# Determination of the strain along a shortest lattice vector under uniaxial stress at which TiSnSe3S (single layer) attains a target maximum zone-centre phonon frequency without LO shift

The aim was to find the strain along a shortest lattice vector under uniaxial stress at which the maximum zone-centre phonon frequency without LO shift of TiSnSe3S (single layer) reached 342.86 cm⁻¹ within 1.00 cm⁻¹. This was determined from PBE calculations in the unnamed code. The grid of settings comprised -2, -1, 0, +1 and +2 % only.

The search began at 0 %, where the value was 331.52 cm⁻¹. The result fell short of the target. With only one point available, the direction of change was unknown, and a further run at +2 % gave 321.37 cm⁻¹. A straight line through the last two runs reached the target at about −2.2 %. The nearest available setting was −2 %, which gave 342.74 cm⁻¹. This agreed with the target of 342.86 cm⁻¹ within the tolerance, and no more runs were needed after three runs.